Finding the strain along [110] under uniaxial stress for a target minimum direct gap in ZrSO (P4/nmm)

The question is at which strain along [110] under uniaxial stress the minimum direct gap of ZrSO (P4/nmm) reaches 0.731 eV, within 0.004 eV. Calculations with PBE in the unnamed code answer it. We can run calculations at the following settings only: -3, -2, -1 and 0 %.

A first calculation at 0 % yields 0.791 eV.

With the starting setting at the edge of what is available and its result above the target, the search can only proceed in one direction. It moves to -1 %, where the calculation returns 0.759 eV.

By a linear estimate, the target lies at about -1.9 %. We take the nearest available setting, -2 %. The result is 0.729 eV.

The result falls inside the tolerance. The search is complete.